A crystal with a Young's modulus of 125.14 GPa, within 4.00 GPa, was searched for among 16 crystals of space group P-6m2. To this end, the Young's modulus was computed with LAMMPS 22 Jul 2025, using EAM, for one candidate at a time.

Below, the mean nearest-neighbour distance known from earlier calculations is tabulated for each of the candidates.

\begin{tabular}{lr}
\hline
candidate & mean nearest-neighbour distance (Å) \\
\hline
Ni5Pd & 2.51 \\
Co2NiCu & 2.50 \\
Co2AgPd & 2.64 \\
CoCuAg2 & 2.72 \\
FeNi2 & 2.50 \\
NiAg3 & 2.74 \\
AlCo2Ag & 2.69 \\
FeCo2Pd & 2.53 \\
Co6NiPt & 2.50 \\
Fe2CoNi & 2.51 \\
Au2PdPt & 2.81 \\
PdPt5 & 2.74 \\
CoCu2Ag & 2.57 \\
Co5Pd & 2.51 \\
Co2NiPd & 2.51 \\
Fe9Ni & 2.55 \\
\hline
\end{tabular}

The choice of the next candidate was based on earlier results for crystals of space group P-6m2, according to which a larger mean nearest-neighbour distance is mostly accompanied by a lower Young's modulus.

1. The calculation for Co2NiPd, chosen as the first candidate, yielded 162.98 GPa.
2. Since the value exceeded the target, Co2AgPd, with a larger mean nearest-neighbour distance of 2.64 Å, was calculated next, yielding 137.33 GPa.
3. Fitting a straight line to the last two results pointed to a mean nearest-neighbour distance of about 2.70 Å. Next was AlCo2Ag, with 2.69 Å, the nearest available. Result: 123.05 GPa.

Since this result lies within the tolerance, the search was concluded with this crystal.